We look for a crystal with a volume per atom of 21.8 Å³, allowing 0.7 Å³. There are 8 candidates, all crystals of two elements. The calculations use OLYP+D3(BJ) in GPAW 26.7.0, one candidate at a time.

For every candidate, the mean atomic mass is already available:

<table>
<tr><th>candidate</th><th>mean atomic mass (u)</th></tr>
<tr><td>MgB2 (P6/mmm)</td><td>15.3</td></tr>
<tr><td>InAs (wurtzite)</td><td>94.9</td></tr>
<tr><td>GaAs (wurtzite)</td><td>72.3</td></tr>
<tr><td>TiO2 (P4_2/mnm)</td><td>26.6</td></tr>
<tr><td>SiC (P6_3mc)</td><td>20.0</td></tr>
<tr><td>SnS2 (CdI2 type)</td><td>60.9</td></tr>
<tr><td>CdSe (wurtzite)</td><td>95.7</td></tr>
<tr><td>CuO (P4/nmm)</td><td>39.8</td></tr>
</table>

For crystals of two elements, those with a higher mean atomic mass mostly have a larger volume per atom. This guides the choice.

1. Start with CdSe. The result is 27.1 Å³.
2. That is too high. So a crystal with a lower mean atomic mass is next: GaAs, with 72.3 u. It gives 21.9 Å³.

So this is the crystal we wanted. It meets 21.8 Å³.